The target is a maximum zone-centre phonon frequency without LO shift of 246.7 cm⁻¹, within 20.0 cm⁻¹, among 14 crystals of four elements. Each candidate is calculated in turn with SevenNet-l3i5, using SevenNet 0.13.0. Known values of mean atomic mass for all candidates are listed below.

| candidate | mean atomic mass (u) |
|---|---|
| AlGa4As4N (I-4m2) | 62 |
| TiNbVN3 (Imm2) | 39 |
| YCd4SbO4 (P4/mmm) | 72 |
| AlCuSnAs2 (Pmmm) | 72 |
| Ga2InAs2N (P3m1) | 70 |
| TiTaW2Si4 (Pmm2) | 89 |
| Cd2AuPtPb2 (F222) | 172 |
| FeCu2MoSb2 (P4mm) | 87 |
| Li2TaNbS6 (R-3) | 48 |
| SrCaZr2O6 (Pmm2) | 41 |
| Mn2ZnNi4Si (R-3m) | 55 |
| Zr2Si2SO7 (Cm) | 32 |
| Ba2TiSnSe6 (P4/mmm) | 92 |
| ZnCdCu2O4 (P4/mmm) | 46 |

Earlier results for crystals of four elements show that those with a higher mean atomic mass mostly have a lower maximum zone-centre phonon frequency without LO shift. This guides the choice among the candidates.

1. The search opens with Li2TaNbS6, whose maximum zone-centre phonon frequency without LO shift comes out as 429.2 cm⁻¹.
2. Too high a value calls for a higher mean atomic mass. The candidate YCd4SbO4, with 72 u, is calculated next and gives 419.6 cm⁻¹.
3. With the result too high, Ba2TiSnSe6 is chosen for its higher mean atomic mass of 92 u. It returns 233.1 cm⁻¹.

That value meets the target of 246.7 cm⁻¹, so this crystal is the one looked for.